### Finding the biaxial strain in the (001) plane that gives TiN (rock salt) a set density

For TiN (rock salt), we search for the biaxial strain in the (001) plane that brings the density to 5.193 g/cm³. A result within 0.020 g/cm³ counts as a match. The method is PBE, and the program is GPAW 26.7.0. The runs are limited to -2, -1, 0, +1 and +2 %.

At 0 %, the first run gives 5.349 g/cm³.

The result was too high, so the setting had to change. From physics, stretching a crystal usually lowers its density. This points to +2 %, which gave 5.183 g/cm³.

This is within the tolerance of the target, so the search ends.